## Finding the biaxial strain in the (0001) plane at which GeBi3SbTe7 (P3m1) reaches a given strain normal to the plane

Using rev-vdW-DF2 in VASP, we search for the biaxial strain in the (0001) plane at which the strain normal to the plane of GeBi3SbTe7 (P3m1) lies within 0.300 % of 1.452 %. The setting cannot be varied freely here, because results can be obtained at -3, -1.5, +1.5 and +3 % and at no other values.

Our first run is made at +1.5 %, and it gives -1.631 %.

So far the value is too low. Since a crystal that is stretched in a plane usually gets thinner across it, the next setting should lie on the side that corrects this, and we therefore try -1.5 %, which gives 1.653 %.

Since this is close enough to the target of 1.452 %, no further runs are needed.

To hit 1.452 % exactly, interpolation between the runs suggests a setting of about -1.32 %.